Among 8 crystals of four elements, which reaches an effective hole mass of 0.242 mₑ to within 0.030 mₑ? VASP calculations with PBEsol, one candidate at a time, will tell. Previous calculations provide the minimum direct gap for each candidate, shown in the table.

```
candidate,minimum direct gap (eV)
Al4GaAs4P (R3m),1.21
Sr2ZrPbO6 (Fm-3m),2.74
AlGa2As2P (Pm),1.12
Mg7CdTe2S6 (P3m1),0.70
LaYSc2O6 (Fm-3m),2.46
AlGa3P3N (Pmm2),0.60
BaSrMgO3 (Imm2),1.53
YSc2InN4 (P1),0.70
```

Among crystals of four elements, a larger minimum direct gap has mostly gone with a larger effective hole mass in earlier results, and the search uses this.

BaSrMgO3 comes first and gives 1.062 mₑ.

The result is above the target. We move to a smaller minimum direct gap and take AlGa3P3N (0.60 eV), which gives 0.223 mₑ.

This crystal is the one sought, and the search ends here.